The aim here is to find the biaxial strain in the (001) plane at which LaAlO3 (cubic perovskite) has a density of 6.54 g/cm³, within 0.01 g/cm³. The calculations use PBEsol in VASP 6.6.1. Runs exist for -0.5, 0, +0.5 and +1 % and for no other settings.

Starting at 0 %, we get 6.62 g/cm³.
The value so far is too high. Since stretching a crystal usually lowers its density, the next setting to try is +0.5 %, which gives 6.58 g/cm³.
From the last two runs, a linear estimate gives roughly +1.00 %. The next run is at +1 %, the nearest available, and gives 6.54 g/cm³.
This is close enough to the target of 6.54 g/cm³, and the search ends after three runs.